Memo: pressure needed to reach a target band gap for FeS2 (Pnnm)

Target: a band gap of 0.98 eV for FeS2 (Pnnm), within 0.01 eV. The setting varied is pressure, and the band gap is calculated with PBEsol using VASP. Runs are available only at 0, 5, 10 and 15 GPa.

First, at 0 GPa: 0.87 eV. The first run used the setting at one end of the range, and its value came out too low. Only settings on one side remain, so 10 GPa is next. It gives 0.98 eV. The result meets the target (0.98 eV) within tolerance. Search complete.